**Search of crystals of space group Pmc2_1 for a specified value of Debye temperature**

From a set of 12 crystals of space group Pmc2_1, a crystal with a Debye temperature of 267 K is sought, with a tolerance of 10 K. The Debye temperature is computed for one candidate at a time using PBE in VASP.

The mean atomic mass is already known for each candidate and is listed in the following table.

| candidate | mean atomic mass (u) |
|---|---|
| Ti2NiPtSi2 | 68 |
| In2PN | 69 |
| ZnCdSe2 | 84 |
| Al2SbAs | 63 |
| MgZnSe2 | 62 |
| SrMgC2O6 | 23 |
| NbAl3Pt2 | 94 |
| ZnCdTe2 | 108 |
| Ga2PN | 46 |
| CdZnS2 | 60 |
| NiIrSi2 | 77 |
| Al2PN | 25 |

Previous calculations on crystals of space group Pmc2_1 show a tendency for the Debye temperature to be lower when the mean atomic mass is higher. This tendency informs the choice of the next candidate.

The first candidate is Al2SbAs, whose Debye temperature comes out as 320 K. The target has been exceeded, which calls for a higher mean atomic mass. The next candidate is In2PN, with 69 u, and the result is 314 K. The value lies above the target. The search therefore moves to NiIrSi2, whose mean atomic mass of 77 u is higher, and obtains 402 K. Against the expected trend, NiIrSi2 lies further from the target than before. The mean atomic mass evidently does not determine the result alone, and the search proceeds. Since the result exceeds the target, the next candidate should have a higher mean atomic mass. NbAl3Pt2, at 94 u, is selected and yields 261 K. This is the crystal that was sought, and the search concludes here.